## Biaxial strain in the (0001) plane needed for a chosen volume per atom in GaN (wurtzite)

Question: at which biaxial strain in the (0001) plane does the volume per atom of GaN (wurtzite) reach 12.33 Å³, within 0.04 Å³? We answer this with PBE calculations in VASP. The list of possible settings is fixed: 0, +1.5, +3 and +4.5 %. Runs at other settings are not possible.

At 0 %, the first calculation gives 11.76 Å³.

The last result is too low. The relevant physics is that stretching a crystal usually gives it more volume. +1.5 % lies on the side this suggests. Its result is 12.04 Å³.

A linear estimate from the last two points puts the target near +3.1 %. We run +3 %, the closest setting. It gives 12.32 Å³.

This matches 12.33 Å³ within the tolerance. No further runs are needed.

Here is the full list of runs. The order is the order in which they were made.

```
strain (%)	volume per atom (Å³)
0	11.76
1.5	12.04
3	12.32
```